The question here is which pressure gives GaTe (P6_3/mmc) a density of 6.10 g/cm³, to within 0.04 g/cm³. Calculations with r2SCAN+D3(BJ), run in VASP, are used to answer it. Calculations are available only at the following settings: 0, 2, 4, 6 and 8 GPa.

The first run, at 0 GPa, gives 5.39 g/cm³. The present result is too low, and pressure raises the density. This points to 4 GPa as the next setting. There the value comes out at 6.01 g/cm³. Since the last step fell short, the search continues in the same direction to 6 GPa, which gives 6.23 g/cm³. No available setting meets the target. The neighbouring settings 4 GPa and 6 GPa give results on either side of 6.10 g/cm³, yet both fall outside the tolerance. Of the two, 4 GPa comes closest at 6.01 g/cm³, and linear interpolation places the target at about 4.8 GPa.